Among 14 crystals of three elements, which one has an effective hole mass of 0.7 mₑ, within 0.1 mₑ? Calculations with SCAN in VASP 6.6.1 check one candidate at a time. All structures had been relaxed with r2SCAN first. That is a different method from the one used here.

Earlier calculations provide the minimum direct gap. The table shows it for each candidate.

```
candidate         minimum direct gap (eV)
BaZrO3 (I4/m)                        3.82
Ta3NbO10 (Pmm2)                      2.87
LiInSe2 (I-42d)                      2.05
KSbS2 (C2/c)                         1.83
Zn4Te3Se (I-42m)                     1.51
YAlN2 (P4/nmm)                       0.77
SiGeO4 (P2_1/c)                      3.80
HfGeO4 (P2_1/c)                      3.18
Cs2PdF6 (Fm-3m)                      3.00
Si3Ge3N8 (Pm)                        3.82
Si4GeSn (P3m1)                       0.58
Zn3SeS2 (Cm)                         2.22
Si2SnO6 (C222)                       3.90
Mg4TeS3 (Pm)                         2.67
```

Among crystals of three elements, earlier results link minimum direct gap and effective hole mass. A larger minimum direct gap mostly means a larger effective hole mass. We pick candidates on that basis.

BaZrO3 is calculated first. Its effective hole mass is 2.3 mₑ. The result is above the target. We pick a crystal with a smaller minimum direct gap. This is Zn3SeS2, at 2.22 eV. It gives 0.4 mₑ. A linear estimate from the last two results gives a minimum direct gap of about 2.47 eV. The closest remaining candidate is Mg4TeS3 (2.67 eV). Its result is 0.7 mₑ. This is the crystal we were looking for.